For AlBN2 (Amm2), the pressure is varied until the calculated minimum direct gap equals 3.18 eV within 0.01 eV. All runs use r2SCAN in the unnamed plane-wave code. The calculations were performed on structures that had been relaxed beforehand with rVV10. Only the following settings can be evaluated: 0, 0.5, 1 and 1.5 GPa.

At 0 GPa, the initial run gives 3.12 eV.
The first run, at the extreme setting, fell short of the target. The search is thus confined to one side, and the next run, at 0.5 GPa, gives 3.15 eV.
From a straight line through the previous two points, the target should be reached at roughly 1.00 GPa. The next run, at 1 GPa, gives 3.18 eV.
The result agrees with the target of 3.18 eV within the tolerance, so no further runs are needed.

The table below lists each run described above, in the order performed.

```
pressure (GPa),minimum direct gap (eV)
0,3.12
0.5,3.15
1,3.18
```